### Finding the thickness of a film with (001) faces at which Fe (bcc) reaches a chosen net spin moment per atom

The aim is a net spin moment per atom of 2.516 μB for Fe (bcc), within 0.020 μB, by changing the thickness of a film with (001) faces. Each setting was calculated with PBE, using SIESTA. One thing to be aware of is that the setting cannot be varied freely. Runs are possible at 4.3, 9.9, 15.6 and 21.3 Å and at no other values.

I started at 21.3 Å, which gives 2.435 μB. Starting at an extreme setting has a useful consequence here: the value was too low, so every remaining candidate lies on the same side. The next run used 15.6 Å and returned 2.503 μB. This is close enough to the target of 2.516 μB, and the search ends after two runs.